Calculations with LDA, carried out in GPAW 26.7.0, are used to find the pressure that brings the band gap of ZnSn3O4 (P4mm) to 0.84 eV, within 0.03 eV. All structures were first relaxed with rev-vdW-DF2. Of all possible settings, only 0, 0.5, 1 and 2 GPa are covered by calculations.

Starting at 1 GPa yields 0.95 eV. This is too high. A single run does not show which way to go, so a second run is made at 0 GPa. It gives 1.18 eV. Going the other way, to 2 GPa, gives 0.78 eV. Settings 1 GPa and 2 GPa sit next to each other, and their results enclose 0.84 eV without either falling within the tolerance. Closest is 2 GPa, giving 0.78 eV. A linear estimate puts the target at about 1.65 GPa.